At which biaxial strain in the (0001) plane does the volume per atom of Pt5TeSe8S (P3m1) come to 20.90 Å³, within 0.01 Å³? This was determined from r2SCAN+D3(BJ) calculations in VASP. Runs can only be performed at the following settings: 0, +0.75, +1.5 and +2.25 %.

A first calculation was made at 0 %, giving 21.05 Å³.
+0.75 % was taken next, giving 20.98 Å³. This follows because the first run, made at an extreme setting, was too high, so only settings on one side were left.
A linear estimate from the last two runs puts the target at about +1.61 %. The closest setting available, +1.5 %, was used and gives 20.90 Å³.
The result is close enough to the target of 20.90 Å³, and three runs were needed in total.

For reference, the complete set of runs is given below, in the order in which they were performed.

| strain (%) | volume per atom (Å³) |
|---|---|
| 0 | 21.05 |
| 0.75 | 20.98 |
| 1.5 | 20.90 |